Target volume per atom of Ru (hcp): determination of the strain along [1-100] under uniaxial stress

Target: a volume per atom of 13.543 Å³ for Ru (hcp), within 0.010 Å³, set by strain along [1-100] under uniaxial stress. Runs use vdW-DF3-opt1 in Quantum ESPRESSO. The accessible settings are limited to 0, +1.2, +2.4 and +3.6 %.

First run: 0 %, with 13.458 Å³. The value so far is too low. Since stretching a crystal usually gives it more volume, the next setting is +2.4 %, which gives 13.638 Å³. By a straight line through the last two results, the target lies at about +1.1 %. Run at the nearest setting, +1.2 %: 13.547 Å³. This meets the target within the tolerance, and no further runs are needed.

The following table collects each run described, in chronological order.

\begin{tabular}{lr}
\hline
strain (\%) & volume per atom (Å³) \\
\hline
0 & 13.458 \\
2.4 & 13.638 \\
1.2 & 13.547 \\
\hline
\end{tabular}